The task is to find, among 11 crystals that contain zinc, one with a bulk modulus of 54 GPa, give or take 4 GPa. Each candidate is calculated in turn with SevenNet-l3i5 in SevenNet.

The following table shows the mean nearest-neighbour distance of each candidate. These values come from earlier calculations.

```
candidate            mean nearest-neighbour distance (Å)
Zn3AsP (P-6m2)                                     2.428
ZnCu3O4 (Pmm2)                                     1.986
Mg2Zn2Cd2S5O (Cm)                                  2.317
Mg3ZnO4 (Pm-3m)                                    2.139
Ca3ZnO4 (Pm-3m)                                    2.365
HfZn2GeO6 (R3)                                     1.961
Zn4Te2SeS (Cm)                                     2.483
ZnCd3Te2SeS (Pm)                                   2.601
ZnCr4SnC2 (P-6m2)                                  2.178
Zn7HgSe4S4 (Pm)                                    2.410
ZnBe2CdTeSe3 (Pmm2)                                2.391
```

For crystals that contain zinc, the mean nearest-neighbour distance and the bulk modulus tend to move in opposite directions. Earlier results show that a larger mean nearest-neighbour distance mostly means a lower bulk modulus. The search follows that hint. The first calculation is for HfZn2GeO6. It yields 190 GPa. This is above the target. A candidate with a larger mean nearest-neighbour distance should help, and Zn4Te2SeS has one, at 2.483 Å. Its result is 53 GPa. That makes this crystal the answer. It took two runs to find it.